Calculations with r2SCAN+rVV10 in VASP, one candidate at a time, are to find which of 11 crystals that contain indium has a minimum direct gap of 2.6 eV within 0.1 eV. Structural relaxation had been carried out separately, with PBE. Already known for each candidate is the mean atomic mass, listed as follows.

```
candidate,mean atomic mass (u)
InCuO2 (P6_3/mmc),53
Al2GaInO6 (Cm),33
Y2ScInN4 (C2/m),49
Sc4InN5 (R-3m),36
In8As3P5 (Pm),81
Al2GaInO6 (R3),33
Al2GaInSb4 (P-4m2),91
AlInO3 (C2/m),38
GaIn2N3 (P3m1),57
In2Se3 (Imm2),93
LiInSe2 (Pna2_1),70
```

The choice is guided by earlier results for crystals that contain indium, in which the minimum direct gap is mostly smaller where the mean atomic mass is higher. First, Al2GaInO6 (R3) is calculated, giving 3.5 eV. Since the result is too high, InCuO2 is taken next, with its higher mean atomic mass of 53 u. It gives 1.0 eV. A linear estimate from the last two results places the target near a mean atomic mass of 40 u. The closest remaining candidate is AlInO3 (38 u), which gives 2.6 eV. This crystal is therefore the one sought, found after three runs.